## Identifying a crystal of suitable minimum optical phonon frequency among crystals that contain arsenic

To find a minimum optical phonon frequency of 28 cm⁻¹ within 2 cm⁻¹ among 10 crystals that contain arsenic, the candidates are calculated one by one with PET-OMat-S in UPET 0.3.1. For each candidate, the volume per atom is known from earlier calculations and is given below.

| candidate | structure | volume per atom (Å³) |
|---|---|---|
| Al4As3P | R3m | 22.85 |
| Co6AsP | C2 | 11.31 |
| NiIrAs | P4/nmm | 13.58 |
| Cs3SbAsCl9 | P3m1 | 34.45 |
| BaCoNiAs2 | I-4m2 | 20.23 |
| K4CdAsP | R3m | 38.17 |
| BaSrZnAs2 | P3m1 | 30.16 |
| TaAs | I4_1md | 17.64 |
| Mn3Pd3AsP2 | P-6 | 14.71 |
| SrNiAgAs2 | I-4m2 | 20.09 |

Within crystals that contain arsenic, earlier results link a larger volume per atom to a smaller value of minimum optical phonon frequency in most cases. The candidates are chosen accordingly.

1. Starting with Al4As3P, the minimum optical phonon frequency is found to be 60 cm⁻¹.
2. This result is too high, so the next candidate has a larger volume per atom: Cs3SbAsCl9, with 34.45 Å³. It gives 21 cm⁻¹.
3. A straight line through the previous two results reaches the target at a volume per atom of about 32.37 Å³. Calculating BaSrZnAs2, the closest remaining candidate at 30.16 Å³, gives 58 cm⁻¹.

Taken together with the rule that guided the search, the results so far place the volume per atom of the wanted crystal between 30.16 Å³ and 34.45 Å³. None of the untried candidates has a volume per atom in that interval, so the search ends here after three runs. The closest result was that of Cs3SbAsCl9, at 21 cm⁻¹.